This search covers 12 films with (100) faces. The goal is an electron affinity of 4.72 eV, within 0.09 eV. Candidates are calculated one at a time with PBEsol in Quantum ESPRESSO 7.5.

For each candidate, the band gap is already known from previous calculations. The table collects them.

```
candidate         crystal structure                     film  band gap (eV)
Cs2S3(100)                   Cmc2_1                    7.6 Å          1.719
AlGa2As2P(100)                I-4m2                    7.9 Å          1.000
AlGa4AsP4(100)                 Imm2                    7.8 Å          1.073
RbNaLi2O2(100)               Pmn2_1                    6.9 Å          1.496
Li2AgF6(100)               P4_2/mnm                    9.5 Å          0.290
Ca2SnO4(100)                   Pbam                    8.6 Å          1.758
ZrO2(100)                    Pca2_1                   10.5 Å          3.541
MgHg4S5(100)                  I-4m2                    6.2 Å          0.826
AlGa2P3(100)                     C2                   17.3 Å          1.018
Ta3P3Se2O13(100)                  –  10 Å, Se at the surface          0.803
Sc3AlIn2N6(100)                C2/m                   14.3 Å          0.428
Nb2O5(100)                     C2/m                   19.3 Å          1.106
```

We know something about films with (100) faces from earlier results. When their band gap rises, their electron affinity mostly falls. So a candidate with a larger band gap likely has a smaller electron affinity.

1. First comes Ca2SnO4(100). The calculated electron affinity is 3.89 eV.
2. Too low. We move to a smaller band gap and choose RbNaLi2O2(100) (1.496 eV). The result is 1.47 eV.
3. RbNaLi2O2(100) did not behave as the rule of thumb predicts. Its result moved away from the target. The band gap is only a rough guide. We go on. We are below the target. Next is Li2AgF6(100), with a smaller band gap of 0.290 eV. Its result is 8.51 eV.
4. A linear estimate from the last two results points to a band gap near 0.939 eV. The closest remaining candidate is AlGa2As2P(100) (1.000 eV). The result is 4.20 eV.
5. The last two results give a linear estimate. The target should lie at a band gap of about 0.914 eV. Among those left, MgHg4S5(100) is closest at 0.826 eV. It yields 4.62 eV.
6. The result is below the target. The next candidate should have a smaller band gap. We take Ta3P3Se2O13(100), whose band gap is 0.803 eV. It gives 4.74 eV.

The result is close enough to the target. This crystal is the answer.